I sought, among 13 crystals of space group Pm, a crystal with a band gap of 3.07 eV within 0.10 eV. The band gap was computed with G0W0@PBE in VASP, one candidate at a time. The geometries come from an earlier relaxation with PBE. For each candidate the mean atomic mass is already known. It is listed in the following table.

| candidate | mean atomic mass (u) |
|---|---|
| ScAl2GaN4 | 28 |
| K2PH4N | 16 |
| YAl3N4 | 28 |
| Na2H2SO | 16 |
| Ga2InBN4 | 40 |
| TiSi2SnO8 | 29 |
| Al3InAs2P2 | 51 |
| AlIn3As2P2 | 73 |
| Bi2Sb2Te3Se3 | 128 |
| Al5GaSb2As3P | 59 |
| ScAlGaInN4 | 39 |
| TiSiSn2O8 | 37 |
| Al3BP2N2 | 23 |

In earlier results for crystals of space group Pm, the mean atomic mass and the band gap have mostly moved in opposite directions, a higher mean atomic mass going with a smaller band gap. I follow this trend in picking the next candidate. A first calculation, for K2PH4N, gives 4.10 eV. The result is above the target. Moving to a higher mean atomic mass, I took TiSiSn2O8, at 37 u, which gives 3.12 eV. With this, I have found the crystal sought. The search took two runs.